Our target is a band gap of 0.52 eV for Al2AsN (Cm), within 0.02 eV. We vary the thickness of a film with (010) faces and calculate each setting with LDA in CP2K. Before these calculations, r2SCAN relaxes all crystal structures. At present the workflow accepts just the settings 3.6, 5.4, 7.1 and 8.9 Å.

At 8.9 Å, the first calculation yields 0.48 eV. At the outermost setting the first run gives a value that is too low. The remaining candidates all lie on one side, and the next run, with 7.1 Å, gives 0.52 eV. This lies within the tolerance, and the search closes after two runs.